Which of 17 crystals that contain titanium has a mean nearest-neighbour distance of 2.14 Å, within 0.03 Å? We calculate the mean nearest-neighbour distance with PET-OMat-S in UPET, one candidate at a time. For each candidate, the table gives the known mean atomic mass.

| candidate | structure | mean atomic mass (u) |
|---|---|---|
| Ti4PdPt3Ge4 | P-43m | 97.8 |
| Ti3CrCN3 | Cm | 31.2 |
| Ti2AlMo | P4/mmm | 54.7 |
| Ti2AgPt | P4/mmm | 99.7 |
| Ba3ZrTi2O9 | Pmm2 | 49.5 |
| Ti2NiRu | P4/mmm | 63.9 |
| Ti2WSiC4 | P3m1 | 44.5 |
| ZrTiC2 | R-3m | 40.8 |
| SrTiO3 | I4/mcm | 36.7 |
| Ba2Zr2Ti3O12 | R-3 | 41.7 |
| Zr2HfTiS8 | C222 | 55.4 |
| Ti5NiGeSn | Amm2 | 61.2 |
| HfTi3AlN3 | P-3m1 | 48.9 |
| La2TiO5 | Pnma | 50.7 |
| Ti3Co4Cu | R-3m | 55.4 |
| Ti3Pt | Pm-3n | 84.7 |
| MgTi2MnO6 | R3 | 27.1 |

Earlier results for crystals that contain titanium show that those with a higher mean atomic mass mostly have a larger mean nearest-neighbour distance. We use this to guide the choice.

We start with ZrTiC2, whose mean nearest-neighbour distance comes out at 2.24 Å.

The value is too high. Next comes Ti3CrCN3, whose mean atomic mass of 31.2 u is lower, and it gives 2.07 Å.

The last two results, on a straight line, place the target at a mean atomic mass near 35.2 u. SrTiO3 lies closest with 36.7 u and gives 2.11 Å.

With this crystal the search is complete after three runs, since it is the one we are looking for.